# Locating a wanted minimum direct gap among crystals that contain germanium

To find a minimum direct gap of 4.76 eV, within 0.20 eV, among 11 crystals that contain germanium, we evaluate the candidates one at a time with r2SCAN in VASP. The table below collects the volume per atom of every candidate, taken from earlier calculations.

```
candidate	structure	volume per atom (Å³)
SiGeO4	Pmma	18.74
SiGeSn4N8	Pm	14.81
TiGeO3	Amm2	12.17
SiGe	Ama2	21.34
Cd2GeO4	I-42d	14.50
Ge3SnTe2Se2	C2/m	25.87
Si2GeN4	Imma	8.80
Ge6TeSe5	C2/m	23.44
MgCdGe2O4	Pm	14.21
Si3Ge3N8	C2	10.39
Si3GeO8	P-4m2	17.80
```

For crystals that contain germanium, earlier results link a larger volume per atom to a smaller minimum direct gap in most cases, and the search relies on this link.

The first candidate is Si3GeO8, and its minimum direct gap is 5.54 eV. Since the value is too high, the search moves to SiGe, whose volume per atom is larger at 21.34 Å³. Its result is 0.67 eV. A linear estimate calls for a volume per atom of about 18.37 Å³. The nearest candidate still untried is SiGeO4, at 18.74 Å³, and its result is 4.83 eV. This meets the target of 4.76 eV, so this crystal is the one sought.